To find the strain along [010] under uniaxial stress at which Co2RhIr (Cm) has a maximum atomic spin moment of 1.137 μB (within 0.008 μB), I ran a series of PBEsol calculations in GPAW. The available settings are limited to -2, -1, 0, +1 and +2 %, so the answer has to be taken from among these.

At +1 %, the calculation gives 1.222 μB.

That is too high, and a single run does not show which way to go, so the next run was at -1 %. It gave 1.142 μB.

That is close enough to the target of 1.137 μB, and the search concludes after two runs.